Runs with SevenNet-0+D3(BJ) in SevenNet are used to pin down the strain along [111] under uniaxial stress at which the volume per atom of Ga3AlN4 (P-43m) equals 11.217 Å³, to within 0.007 Å³. The set-up allows -1, -0.5, 0, +0.5 and +1 % only, so any answer has to come from one of these.

First run at +1 %: 11.286 Å³. 0 % was chosen next because stretching a crystal usually gives it more volume and the last value was too high. It comes out at 11.219 Å³. This meets the target of 11.217 Å³ to within the tolerance, and the search ends.